Our question is simple to state: what biaxial strain in the (0001) plane brings the mean nearest-neighbour distance of MoSeS (P-3m1) to 2.4773 Å, to within 0.0010 Å? Calculations with PET-MAD-S 1.6+D3(BJ) in UPET 0.3.1 will tell us. Runs are available at 0, +1.2, +2.4 and +3.6 % and at no other settings.

The first run, at 0 %, gives 2.4474 Å. Our current value is too low. Because stretching a crystal usually moves its atoms apart, the next run uses +2.4 %, and the result is 2.4668 Å.

Drawing a straight line through the last two results, we expect the target near +3.7 %. We run at +3.6 %, the closest setting we can use, and get 2.4773 Å. That is within the tolerance, and no further runs are needed.

It helps to collect all the runs in one place, so the table below gives them in the order they were made.

```json
[
  {"strain (%)": 0, "mean nearest-neighbour distance (Å)": 2.4474},
  {"strain (%)": 2.4, "mean nearest-neighbour distance (Å)": 2.4668},
  {"strain (%)": 3.6, "mean nearest-neighbour distance (Å)": 2.4773}
]
```